This section follows a search for the thickness of a film with (001) faces at which the minimum direct gap of SiN2 (Pa-3) equals 4.67 eV within 0.02 eV, using HSE06 in VASP 6.6.1. The calculations can only be run at the following settings: 4.4, 6.7, 8.9 and 11.1 Å.

The first run, at 4.4 Å, gives 4.48 eV. Since the first run, made at the end of the range, gave a value that was too low, every setting that could raise it lies on the same side. We take 8.9 Å next and find 4.81 eV. The target thus lies between the results at 4.4 Å and 8.9 Å, so the next run is at 6.7 Å, between the two. It gives 4.68 eV. With this value inside the tolerance, the search is complete after three runs.